### Locating a target ionisation energy among films that contain indium

The search is for a crystal among 12 films that contain indium whose ionisation energy is 4.70 eV, within 0.04 eV. Candidates are calculated one at a time with PBEsol in the unnamed code.

The band gap of every candidate is known from previous calculations and is collected in the following table.

<table>
<tr><th>candidate</th><th>crystal structure</th><th>film</th><th>band gap (eV)</th></tr>
<tr><td>AlGaIn3Sb5(11-20)</td><td>R3m</td><td>9.0 Å</td><td>0.702</td></tr>
<tr><td>GaIn4Sb3As2(010)</td><td>Cm</td><td>8.9 Å</td><td>0.815</td></tr>
<tr><td>GaInSb2(11-20)</td><td>R3m</td><td>11.2 Å</td><td>0.483</td></tr>
<tr><td>Na2In3AgS6(010)</td><td>C2/m</td><td>11.3 Å</td><td>1.862</td></tr>
<tr><td>Mg2InCuS4(100)</td><td>I-42m</td><td>14.0 Å</td><td>1.056</td></tr>
<tr><td>Ga3In3Sb2As4(010)</td><td>Cm</td><td>12.8 Å</td><td>0.505</td></tr>
<tr><td>In2SbAs(110)</td><td>–</td><td>9 Å, Sb at the surface</td><td>0.614</td></tr>
<tr><td>Ga2InB2Sb5(11-20)</td><td>R3m</td><td>8.2 Å</td><td>0.214</td></tr>
<tr><td>In5P3N2(11-20)</td><td>R3m</td><td>3.9 Å</td><td>1.560</td></tr>
<tr><td>GaInAsP(010)</td><td>Cm</td><td>4.1 Å</td><td>1.623</td></tr>
<tr><td>ZnInAsSe(11-20)</td><td>R3m</td><td>4.2 Å</td><td>1.849</td></tr>
<tr><td>GaInAg2Se4(100)</td><td>I-4</td><td>12.0 Å</td><td>0.468</td></tr>
</table>

Earlier results for films that contain indium show that those with a larger band gap mostly have a higher ionisation energy. This relation guides the choice among the candidates. GaInAsP(010) is taken first, with a result of 5.30 eV. The result is too high. The next candidate therefore has a smaller band gap: GaIn4Sb3As2(010), at 0.815 eV, which gives 4.68 eV. It is thus the crystal that was looked for.